Calculations with SevenNet-l3i5 in SevenNet search 8 crystals with the wurtzite structure for a density of 7.323 g/cm³, within 0.100 g/cm³, one candidate at a time. The known mean atomic mass of the candidates is collected in the following table.

```
candidate  mean atomic mass (u)
BP                           21
GaP                          50
NbN                          53
HgTe                        164
CdO                          64
InP                          73
SnC                          65
ZnS                          49
```

Earlier results indicate that, within crystals with the wurtzite structure, the density is mostly higher where the mean atomic mass is higher. This trend guides the selection.

For the first candidate, SnC, the calculation gives 6.681 g/cm³. To raise the result, the next candidate is InP, whose mean atomic mass of 73 u is higher. It gives 4.575 g/cm³. Against expectation, InP lands further from the target. The mean atomic mass alone does not govern the result, so we keep searching. Since the value is too low, the search moves to HgTe, whose mean atomic mass is higher at 164 u. Its result is 7.362 g/cm³. This matches the target of 7.323 g/cm³, and the search stops after three runs.